### Finding the share of Se replaced by S that gives GeSe (single layer) a target ionisation energy

The goal is the share of Se replaced by S that brings the ionisation energy of GeSe (single layer) to 4.68 eV, within 0.02 eV. We calculate with PBE in GPAW. For this question, the data set offers runs at 0, 25, 50, 75 and 100 % and nowhere else.

Starting at 25 %, the calculation gives 4.58 eV. The value lies below the target. A single run cannot tell the direction, so we try 75 % next and obtain 4.80 eV. A straight line through the two latest runs hits the target at roughly 48 %. At 50 %, the nearest available setting, the result is 4.67 eV. This lies within the tolerance, so the search stops.